The question is which of 16 crystals of four elements has a minimum direct gap of 3.6 eV, within 0.1 eV. The minimum direct gap is calculated with PBEsol in SIESTA, one candidate at a time.

Earlier calculations give the formation energy for each candidate, as shown below.

| candidate | structure | formation energy (eV/atom) |
|---|---|---|
| Mg6Te3SeS2 | Cm | -1.07 |
| BaLi2Ta2O7 | I4/mmm | -2.97 |
| Y2Sc3GaN6 | P3m1 | -1.87 |
| Mn2CuBiSe4 | Cm | -0.19 |
| SiGe3Sn2N8 | Cm | -0.26 |
| Li16Sb2N8O | R-3 | -0.73 |
| TaAlN2O | C2/m | -1.69 |
| YSc2Al2N5 | R3m | -1.85 |
| Al2GaAsP2 | Imm2 | -0.48 |
| RbHSO4 | P2_1/c | -1.62 |
| RbKHg2F6 | P4/mmm | -2.14 |
| K4NiPdAs4 | C2/m | -0.45 |
| AlCu2BSe4 | I-4 | -0.32 |
| Mg4CdTe4S | Imm2 | -0.80 |
| GaAuSiSe4 | I-4 | -0.32 |
| NaLaZr2O6 | Pmm2 | -3.40 |

Among crystals of four elements, a higher formation energy has in earlier results mostly gone with a smaller minimum direct gap, which served as a guide in choosing the next candidate.

A calculation for SiGe3Sn2N8, the first candidate, yields 0.8 eV.

Too low a value calls for a lower formation energy, so RbKHg2F6, with -2.14 eV/atom, follows and gives 2.7 eV.

The straight line connecting the two most recent results reaches the target at a formation energy of about -3.03 eV/atom, so BaLi2Ta2O7, with -2.97 eV/atom, is calculated next. It gives 2.5 eV.

The result for BaLi2Ta2O7 moved away from the target, contrary to the rule of thumb, which shows that the formation energy is not the only factor. Since the value falls short of the target, the next candidate is NaLaZr2O6, whose formation energy is lower at -3.40 eV/atom. Its result is 3.6 eV.

This crystal is therefore the one that was sought, and the search ended there.